## Finding the pressure at which TcN (Pm-3m) reaches a set volume per atom

Goal: a volume per atom of 10.926 Å³ for TcN (Pm-3m), within 0.010 Å³, by adjusting the pressure. All runs use PBE in Quantum ESPRESSO. In this workflow I am limited to the settings 0, 1.5, 3 and 6 GPa.

The first run, at 0 GPa, gives 10.980 Å³. The value so far is too high. Since pressure lowers the volume per atom, I moved to 1.5 GPa, which gave 10.930 Å³. With that, the target is met and no further runs are needed.